This section identifies which of 11 crystals with the spinel structure that contain sulfur reaches a band gap of 1.3 eV to within 0.1 eV. Each candidate is calculated in turn with HSE06@PBE in GPAW. The calculations start from structures previously relaxed with PBE.

For each candidate, the mean atomic mass is available in advance, as listed below.

| candidate | mean atomic mass (u) |
|---|---|
| In2HgS4 | 79.8 |
| Lu2ZnS4 | 77.7 |
| Lu2HgS4 | 97.0 |
| ZnAl2S4 | 35.4 |
| Al2CdS4 | 42.1 |
| CaY2S4 | 49.4 |
| Na2WS4 | 51.2 |
| CaLu2S4 | 74.0 |
| In2CdS4 | 67.2 |
| ZnIn2S4 | 60.5 |
| Lu2CdS4 | 84.4 |

Among crystals with the spinel structure that contain sulfur, a higher mean atomic mass mostly goes with a smaller band gap, according to earlier results. The search uses this trend.

The calculation begins with ZnAl2S4 and yields 3.4 eV. To lower the result, we select Lu2ZnS4, with a higher mean atomic mass of 77.7 u. Its value is 1.7 eV. The linear estimate from the last two results places the target near a mean atomic mass of 87.7 u. The closest remaining candidate is Lu2CdS4, at 84.4 u, which yields 2.2 eV. With Lu2CdS4, the result departs further from the target, contrary to expectation. Factors other than the mean atomic mass therefore matter, and we continue. Since the result exceeds the target, the next candidate has a higher mean atomic mass. This is Lu2HgS4 (97.0 u), which gives 1.3 eV. This crystal is therefore the one sought, found after four runs.